### Finding the strain along [1-100] under uniaxial stress that gives Cs2TiF6 (P-3m1) a wanted uniaxial stress

Here we search for the strain along [1-100] under uniaxial stress that gives Cs2TiF6 (P-3m1) a uniaxial stress of −0.4 GPa, within 0.1 GPa, using PET-OMat-S+D3(BJ) in UPET. The choice is limited to -2.4, -1.2, +1.2 and +2.4 %, the only settings at which runs can be made.

At +2.4 %, the first result is 0.7 GPa. The value is too high. Since more stretching needs more tensile stress, the next setting to try is +1.2 %, which gives 0.4 GPa.

A linear estimate from the last two runs points to about −2.0 %, so we run at −2.4 %, the closest setting, and get −0.9 GPa. Draw a straight line through the last two results: it hits the target near −1.0 %. The nearest setting we can use is −1.2 %, and it gives −0.4 GPa. That is close enough to −0.4 GPa, so we stop.